Out of 11 crystals of space group C2/m, which one has an effective hole mass of 0.57 mₑ, to within 0.05 mₑ? I calculated the candidates one by one with r2SCAN+D3(BJ) in the unnamed plane-wave code. For each candidate we already have the band gap from earlier calculations:

| candidate | band gap (eV) |
|---|---|
| BiSbSe3 | 0.71 |
| KZr2BiO6 | 3.35 |
| MgP2O6 | 5.95 |
| Sc2Se3 | 1.05 |
| KHf2BiO6 | 3.38 |
| KTi2BiO6 | 2.83 |
| Hf3Se2S4 | 1.07 |
| Y3Sc4N7 | 0.42 |
| BiBr | 0.87 |
| Pt2Sn3S10 | 1.56 |
| AlCl3 | 5.84 |

Earlier results for crystals of space group C2/m suggest that a larger band gap usually goes with a larger effective hole mass, and we use that to guide the choice. The first candidate, MgP2O6, gives 2.03 mₑ. Too high, so the next choice is BiSbSe3, whose band gap is smaller at 0.71 eV. The result is 0.57 mₑ. That is within tolerance, so this crystal is the answer to the search.